### Screening of films with (110) faces that contain tellurium for a target ionisation energy

Calculations with r2SCAN in VASP 6.6.1 are made, candidate by candidate, to find which of 8 films with (110) faces that contain tellurium reaches an ionisation energy of 4.672 eV within 0.010 eV.

The band gap of each candidate is known from earlier calculations and is listed below.

| candidate | crystal structure | film | band gap (eV) |
|---|---|---|---|
| ReMoTe2S2(110) | Imm2 | 10.0 Å | 0.221 |
| PbTe(110) | rock salt | 9.1 Å | 1.204 |
| Pb2TeSe(110) | P4mm | 12.7 Å | 1.103 |
| InCuTe2(110) | I-42d | 4.5 Å | 1.210 |
| CdPb4Te5(110) | I4/m | 21.2 Å | 0.695 |
| Mg3Te2S(110) | – | 12 Å, S at the surface | 1.056 |
| Mg3Te2Se(110) | – | 12 Å, Se at the surface | 1.098 |
| HgCdTe2(110) | Pmc2_1 | 8.0 Å | 1.335 |

A trend is known from earlier results for films with (110) faces that contain tellurium: a larger band gap mostly goes with a higher ionisation energy. It is applied here to guide the choice. The search starts with HgCdTe2(110), which gives 5.336 eV. A smaller band gap is sought because the last value is too high. The candidate ReMoTe2S2(110) (0.221 eV) is taken and gives 4.649 eV. With the result too low, CdPb4Te5(110) is calculated next, as its band gap of 0.695 eV is larger. The value obtained is 4.668 eV. This crystal is therefore the one sought, and the search ends after three runs.